Aim: among 14 crystals that contain lithium, find one with a minimum direct gap of 6.421 eV (tolerance 0.200 eV). Each candidate is calculated in turn with HSE06, using VASP 6.6.1. The crystal structures used here come from relaxations done with PBEsol.

The mean atomic mass of each candidate is already known:

\begin{tabular}{lrr}
\hline
candidate & structure & mean atomic mass (u) \\
\hline
Li5TaO5 & C2/m & 27 \\
Li2TiWO6 & P4/m & 34 \\
Cs2LiInCl6 & R-3m & 60 \\
LiInO2 & P4\_12\_12 & 38 \\
Li6SeS2 & I4/mmm & 21 \\
K3LiCr2O8 & P-3m1 & 25 \\
BaCaLi2Bi2 & P-3m1 & 102 \\
Li3TaS4 & P-43m & 41 \\
LiAlO2 & P4\_12\_12 & 16 \\
LiScAs2O7 & C2 & 29 \\
LiCu7O4 & C2/m & 43 \\
BaLiP & P-62m & 58 \\
Li2SnN2 & P-3m1 & 32 \\
LiCu3O2 & R-3m & 38 \\
\hline
\end{tabular}

For crystals that contain lithium, a higher mean atomic mass has mostly gone with a smaller minimum direct gap in earlier results. This guides the choice here.

For K3LiCr2O8, taken first, the calculated minimum direct gap is 4.343 eV.

Since the last result is too low, tried LiAlO2 (a lower mean atomic mass, 16 u) and got 6.526 eV.

This is the crystal sought (target 6.421 eV). Search stopped after two runs.